The lattice parameter c of Zn4SiSn3P8 (C2) as we varied the share of Zn replaced by Cu

The question was at which share of Zn replaced by Cu the lattice parameter c of Zn4SiSn3P8 (C2) would reach 7.735 Å, within 0.010 Å, and we answered it with PET-MAD-S 1.6 calculations in UPET 0.3.1. Only the settings 0, 25, 50, 75 and 100 % are admissible for the calculations.

At 100 %, the starting point, the calculation gave 7.691 Å. That first run, at the outermost setting, gave a value that was too low. Nothing lay past it, so we went the other way to 75 %, and the result was 7.741 Å. So we had hit the target within the tolerance and stopped. Interpolated between the runs, the exact value of 7.735 Å sat at about 78.0 %.